For Ga3In2AsP4 (Imm2), the biaxial strain in the (010) plane is varied until the in-plane stress lies within 0.20 GPa of -2.30 GPa. The in-plane stress at each setting is calculated with PET-OMat-S+D3(BJ) in UPET. Runs are available only at -1.6, -0.8, +0.8 and +1.6 %.

We begin at +0.8 % and obtain 1.17 GPa. The last result is too high. Given that more stretching needs more tensile stress, the search continues with -1.6 %. The result there is -2.33 GPa. This meets the target of -2.30 GPa within the allowed deviation. No further runs are needed.